Among 10 crystals that contain oxygen, one with a density of 7.528 g/cm³, within 0.100 g/cm³, is sought. The density is obtained with SCAN in GPAW, one candidate per run. The candidates and their known mean atomic mass are as follows.

```
candidate         structure  mean atomic mass (u)
LaScO3                 P3m1                 46.37
SnSiO4                 Cmmm                 35.13
CO2                P4_12_12                 14.67
SrTiO3     cubic perovskite                 36.70
SrHfO3     cubic perovskite                 62.82
KPO3                    R3m                 23.61
SnSiO4                F-43m                 35.13
SrZrO3     cubic perovskite                 45.37
BaScO3     cubic perovskite                 46.06
LuGaO3                   Cm                 58.54
```

Earlier results for crystals that contain oxygen show that those with a higher mean atomic mass mostly have a higher density. This guides the choice of the next candidate. For the first candidate, CO2, the density comes out as 3.268 g/cm³. The value falls short of the target, so the search moves to a higher mean atomic mass. LuGaO3, at 58.54 u, gives 5.936 g/cm³. To bring the value up, SrHfO3 is calculated next, with a higher mean atomic mass of 62.82 u. It yields 7.516 g/cm³. With this result the target of 7.528 g/cm³ is met, and the search stops after three runs.